The task is to find the strain along [0001] under uniaxial stress at which BaCO3 (R3m) has a density of 4.15 g/cm³. A deviation of 0.01 g/cm³ is allowed. Each run is a calculation with PBE, done in SIESTA 5.4.2. The runs can be done at 0, +1.5, +3 and +4.5 %. No other settings are possible.

At 0 %, the first calculation gives 4.18 g/cm³.

We have a value that is too high. It is known that stretching a crystal usually lowers its density. This points to +3 % as the next setting. That run gives 4.11 g/cm³.

A straight line through the last two runs reaches the target at about +1.3 %. The nearest setting available is +1.5 %. It gives 4.15 g/cm³.

This value is close enough to the target of 4.15 g/cm³. The search stops here.

The next table sums up every run described above. The order is the order of the runs.

| strain (%) | density (g/cm³) |
|---|---|
| 0 | 4.18 |
| 3 | 4.11 |
| 1.5 | 4.15 |